The question is at which biaxial strain in the (0001) plane the mean nearest-neighbour distance of Mg2Zn5CdO8 (R3m) reaches 2.0040 Å, within 0.0004 Å. Calculations with PBE in SIESTA answer it. Calculations are available only at -0.75, 0, +0.75 and +1.5 %, so the answer must be chosen from these settings.

The search begins at 0 % with a value of 2.0069 Å.

The value so far is too high. Since stretching a crystal usually moves its atoms apart, the next run uses -0.75 %, which gives 2.0038 Å.

The target of 2.0040 Å is thereby reached within the tolerance, after two runs in total.